The task is to find the thickness of a film with (110) faces that brings the electron affinity of AlP (zinc blende) to 4.66 eV, within 0.03 eV. Each run is a calculation with PBEsol in PySCF 2.15.1. A prior relaxation with PBE provided the crystal structures. Calculations are available only at the following settings: 5.8, 9.7, 13.6 and 17.5 Å.

The search starts at 9.7 Å, which gives 4.80 eV. So far the value is too high. To learn which way to go, we calculate at 13.6 Å as well. This gives 4.75 eV. The step was in the right direction but too small. The next setting is 17.5 Å. There the value is 4.65 eV. The result is close enough to 4.66 eV. The search is complete after three runs.